A worked search: matching a target density among crystals of space group C2/m

Using PBEsol in SIESTA 5.4.2, we calculate the density of one candidate at a time, looking among 9 crystals of space group C2/m for one that gives 7.065 g/cm³ within 0.200 g/cm³. We already have the mean atomic mass for all the candidates, as listed here.

```
candidate,mean atomic mass (u)
FeCo2,57.90
Ag3AuSn4,124.43
Mg3ZnSe4,56.77
Mn2CrTe3,90.78
Mo2S3O3,42.01
MgAg2SnSe4,84.33
Li2CoNiO4,24.44
Ni2AsP,55.82
TaNbO5,50.55
```

Earlier results for crystals of space group C2/m show that those with a higher mean atomic mass mostly have a higher density. We can use this to guide our choice. Our first calculation is for Ag3AuSn4, with a result of 9.045 g/cm³. To bring the value down toward the target, we try Mn2CrTe3, with a lower mean atomic mass of 90.78 u. The result is 6.885 g/cm³. We are now close enough to the target of 7.065 g/cm³, and this crystal is the one we wanted.